### Matching a wanted elastic constant C12 within crystals of space group I4/mmm

The elastic constant C12 of 15 crystals of space group I4/mmm is to be calculated with SevenNet-l3i5 in SevenNet, one candidate at a time, until one meets 138.8 GPa within 10.0 GPa.

The formation energy of each candidate is known from earlier calculations and is listed in the following table.

| candidate | formation energy (eV/atom) |
|---|---|
| TaAl2Ni | -0.20 |
| CoNi4Si10 | -0.39 |
| TmAg2B2C | -0.04 |
| YSc2AlN4 | -1.57 |
| ZrHfTi2N4 | -1.71 |
| Co2NiAg | 0.31 |
| Ni3Os | 0.10 |
| YSc2GaN4 | -1.35 |
| YScIn2N4 | -0.74 |
| TaIn2Ni | 0.23 |
| AlIr7 | -0.23 |
| MnNi2 | -0.09 |
| TaGa2Ni | -0.07 |
| Nb2S5 | -0.50 |
| Mg5Zn2O7 | -2.30 |

The choice of candidates was guided by earlier results for crystals of space group I4/mmm, in which a higher formation energy mostly came with a higher elastic constant C12. For the first candidate, YSc2GaN4, the calculation gives 92.8 GPa. Since the result lies below the target, we turn to a crystal with a higher formation energy, namely YScIn2N4 (-0.74 eV/atom), which yields 99.9 GPa. The value falls short of the target, so the next candidate has a higher formation energy. This is CoNi4Si10, with -0.39 eV/atom, and it gives 133.7 GPa. Since this result lies within the tolerance, the crystal is the one sought, and no further candidates were needed.